Searching crystals that contain silicon for a target maximum zone-centre phonon frequency without LO shift

In this example we search 12 crystals that contain silicon for a maximum zone-centre phonon frequency without LO shift of 735.7 cm⁻¹, allowing 20.0 cm⁻¹, and we calculate the maximum zone-centre phonon frequency without LO shift of one candidate at a time with PBEsol in VASP. From earlier calculations we already know the mean nearest-neighbour distance of each candidate, as listed in the following table.

| candidate | mean nearest-neighbour distance (Å) |
|---|---|
| CdSiTeC (R3m) | 2.110 |
| HfTiSi2O8 (I-4m2) | 1.700 |
| LaRhSi3 (I4mm) | 2.519 |
| MoSi2 (I4/mmm) | 2.587 |
| ThNi2Si2 (I4/mmm) | 2.477 |
| Si5Ge (P3m1) | 2.358 |
| Hf3SiO8 (P-4m2) | 1.973 |
| CaCu2Si2 (I4/mmm) | 2.510 |
| Ga2SiS (I-42d) | 2.387 |
| SiSe2 (P3_221) | 2.303 |
| HfPtSi2 (Pmc2_1) | 2.541 |
| Hf2SiGeO8 (I-4) | 1.786 |

Since earlier results for crystals that contain silicon mostly pair a larger mean nearest-neighbour distance with a lower maximum zone-centre phonon frequency without LO shift, we can use the mean nearest-neighbour distance to steer the search among these candidates.

The search opens with MoSi2, whose calculated maximum zone-centre phonon frequency without LO shift is 437.2 cm⁻¹. Since the value is too low, the search turns to a smaller mean nearest-neighbour distance, choosing SiSe2 (2.303 Å). It gives 428.4 cm⁻¹. Contrary to the rule of thumb, SiSe2 took us further from the target, which shows that the mean nearest-neighbour distance does not decide everything. The search goes on. As the last result is too low, we pick Hf3SiO8, whose mean nearest-neighbour distance of 1.973 Å is smaller, and find 748.8 cm⁻¹. Since this is within the tolerance of the target, this crystal is the one we were looking for.